## Finding the strain along [0001] under uniaxial stress that gives ZrHfSeS3 (P3m1) a chosen density

Using PBE+D3(BJ) in VASP, we search for the strain along [0001] under uniaxial stress at which the density of ZrHfSeS3 (P3m1) equals 5.47 g/cm³, give or take 0.01 g/cm³. Calculations are available only at -1, 0, +1 and +2 %, so the answer has to be one of these settings.

At 0 %, the starting point, the result is 5.52 g/cm³. The value so far is too high. Since stretching a crystal usually lowers its density, the next setting to try is +2 %, which gives 5.42 g/cm³. From a straight line through the two latest points, the target should lie at roughly +1.0 %. A run at +1 %, the nearest setting to this, yields 5.47 g/cm³. The result is therefore acceptable and no further runs are needed.